For RbBr (rock salt), we want the strain along [001] under uniaxial stress that gives a mean nearest-neighbour distance of 3.40 Å within 0.01 Å. Calculations with r2SCAN+D3(BJ) in GPAW settle this. Only the settings -3, -2, -1 and 0 % are available for runs.

Starting at 0 %, we get 3.43 Å. The value so far is too high. Since stretching a crystal usually moves its atoms apart, the next run uses -2 %, which gives 3.36 Å.

From the last two runs, a linear estimate places the target at about -0.9 %. At -1 %, the nearest available setting, we obtain 3.40 Å. This is within the tolerance, so the search ends here.